There are 14 crystals that contain gallium to choose from, and the target is a formation energy of −0.9938 eV/atom, within 0.0800 eV/atom. Each candidate gets its own r2SCAN calculation in the unnamed code. Known values of mean atomic mass for all candidates are collected below.

| candidate | structure | mean atomic mass (u) |
|---|---|---|
| Al3GaTe2S4 | Cm | 53 |
| LuGaB4 | Cmmm | 48 |
| AlGaIn2Sb3As | Cm | 96 |
| Ga3InSb4 | R3m | 101 |
| GaIn3Sb2P2 | R3m | 90 |
| GaCd2AgSe2S2 | Fmm2 | 78 |
| Al3Ga2As5 | R3m | 60 |
| Ti3GaC2 | P6_3/mmc | 40 |
| YGa3 | Cu3Au type | 75 |
| ScGaIn2O6 | P-6m2 | 44 |
| MgGaInO4 | Imma | 39 |
| AlGa3GeSb2Te | Cm | 85 |
| AlGa2InAs3N | Cm | 65 |
| AlGa3Cd4As4S4 | R3m | 70 |

Among crystals that contain gallium, a higher mean atomic mass has mostly gone together with a higher formation energy in earlier results, and that pattern guides the search.

First up is YGa3, with a result of −0.5479 eV/atom. Since the value is above the target, Al3Ga2As5 follows, its mean atomic mass of 60 u being lower. It returns −0.5607 eV/atom. Above the target, then. Next in line is LuGaB4, chosen for its lower mean atomic mass of 48 u, and it gives −0.3141 eV/atom. Against expectation, LuGaB4 lands further from the target. Clearly mean atomic mass alone does not decide the outcome, and the search continues. Since the value is above the target, Ti3GaC2 follows, its mean atomic mass of 40 u being lower. It returns −0.9719 eV/atom. This crystal fits, and the search ends here.